Finding the wanted elastic constant C33 among crystals of space group P-3m1 that contain silicon

This exercise looks for an elastic constant C33 of 220 GPa, within 10 GPa, among 15 crystals of space group P-3m1 that contain silicon. Candidates are run one after the other with PET-OMat-S in UPET.

The table below lists the formation energy of each candidate from earlier calculations.

| candidate | formation energy (eV/atom) |
|---|---|
| CoPt2Si6 | −0.44 |
| Ti5TaSi2C4 | −0.85 |
| SrZn2Si2 | −0.09 |
| FeCo2Si6 | −0.38 |
| TaAl5Si2C4 | 0.04 |
| BaSrSi4 | −0.34 |
| Rb2PtSi2 | −0.05 |
| YCd2Si2 | −0.18 |
| Ni2RuSi6 | −0.35 |
| Ni3PdSi2 | −0.50 |
| CoPd2Si6 | −0.30 |
| LiAgSi2B2 | 0.14 |
| Hf5TaSi2C4 | −0.86 |
| Zr5TaSi2C4 | −0.83 |
| Nb2SiN3 | −0.68 |

Among crystals of space group P-3m1 that contain silicon, a higher formation energy has mostly gone with a lower elastic constant C33 in earlier results. The search uses this to choose candidates.

1. We start with CoPd2Si6 and obtain an elastic constant C33 of 168 GPa.
2. We need a higher value and therefore a lower formation energy. The next candidate, CoPt2Si6 (−0.44 eV/atom), yields 216 GPa.

The result matches the target of 220 GPa, so this is the crystal sought. The search ends after two runs.